Searching among crystals that contain silicon for a wanted volume per atom

Among 11 crystals that contain silicon, I searched for the one whose volume per atom is 15.36 Å³, with a tolerance of 0.50 Å³. I calculated the volume per atom for each candidate in turn using PBE in VASP 6.6.1.

Since the mean atomic mass was already available for all candidates, I collected it in this table.

| candidate | structure | mean atomic mass (u) |
|---|---|---|
| Zr2VCo3Si3 | Amm2 | 54.9 |
| LuCr6Si6 | P6/mmm | 50.4 |
| ZrTa2WSi4 | Pmm2 | 93.7 |
| MgAu2SiO4 | P-3m1 | 63.8 |
| TaSiSnC | Pmm2 | 84.9 |
| Ti4Ni2PdPtSi4 | Pm | 60.2 |
| Si3Sn5 | P3m1 | 84.7 |
| Ba2CrSi3 | Pnma | 68.5 |
| La2Mn3FeSi4 | P-4m2 | 61.1 |
| TaSiGe2 | P3m1 | 88.6 |
| Zr3Co3Si2Ge | P-62m | 64.4 |

For crystals that contain silicon, earlier results suggest that the volume per atom is mostly larger when the mean atomic mass is higher. I used this rule to pick candidates. For MgAu2SiO4, the first candidate, I got a volume per atom of 14.00 Å³. Because the result was too low, I looked for a higher mean atomic mass and chose Ba2CrSi3 at 68.5 u. I got 26.73 Å³. Using the last two results for a linear estimate, I expected the target at a mean atomic mass of about 64.3 u. Among the remaining crystals, Zr3Co3Si2Ge with 64.4 u was the nearest, and its result was 15.11 Å³. I took this crystal as the answer, having made three runs.